The aim here is to find the share of Ni replaced by Co at which the lattice parameter a of Ni3AuSn4 (P2/m) reaches 5.1531 Å within 0.0050 Å, using PBEsol calculations in GPAW 26.7.0. Runs are available at 0, 33.3, 66.7 and 100 % and at no other settings, which means the setting in question can only be one of these.

The initial run is made at 0 % and gives 5.1287 Å. With the first run placed at an extreme setting and its result too low, the remaining choices all lay on one side of it. The search therefore continued with 33.3 %, and the result there was 5.1559 Å. Since the value is within the tolerance, the search ends at this run, having used two runs in total.